## Finding the strain along [0001] under uniaxial stress that gives B3SbAs2 (P3m1) a chosen volume per atom

The aim is to find the strain along [0001] under uniaxial stress at which B3SbAs2 (P3m1) has a volume per atom of 14.97 Å³, within 0.01 Å³. The runs use PBEsol in VASP 6.6.1. Calculations are available only at -2.4, -1.6, -0.8 and 0 %.

At 0 %, the first result is 15.07 Å³.
So far the value was too high. The search moved to -0.8 % because stretching a crystal usually gives it more volume. This run gave 14.98 Å³.
The value is within the tolerance of the target, so the search stopped.